# Setting the volume per atom of NiRu5Si3Ge3 (Imm2) by varying the strain along [010] under uniaxial stress

At what strain along [010] under uniaxial stress does the volume per atom of NiRu5Si3Ge3 (Imm2) reach 12.86 Å³, to within 0.01 Å³? We answer this with PBEsol calculations in VASP 6.6.1. Calculations are available only at 0, +0.8, +1.6 and +2.4 %, so the answer has to be one of these settings.

At +2.4 %, the starting point, the result is 12.90 Å³. At present the result is too high. We know that stretching a crystal usually gives it more volume, and this points towards +1.6 %. That setting gives 12.87 Å³. This lies within the tolerance, so 12.86 Å³ counts as reached after two runs in total.